The task was to find the share of Zn replaced by Mg at which the formation energy of Zn3CdSe4 (P-43m) reached −0.5986 eV/atom, within 0.0300 eV/atom. This was answered with calculations using WC in SIESTA 5.4.2. Only the settings 0, 33.3, 66.7 and 100 % were accessible to the calculations.

The search began with a run at 33.3 % and a result of −0.7460 eV/atom. The value was below the target. Since a single run gave no direction, we tried 100 % next, which gave −1.0968 eV/atom. The last two runs, joined by a straight line, pointed to about 5 %. The next run was therefore made at 0 %, the nearest available setting, and gave −0.5786 eV/atom. That result was close enough to −0.5986 eV/atom, so the search stopped after three runs.

Each run described above appears in the table that follows, in the order in which it was carried out.

| share replaced (%) | formation energy (eV/atom) |
|---|---|
| 33.3 | −0.7460 |
| 100 | −1.0968 |
| 0 | −0.5786 |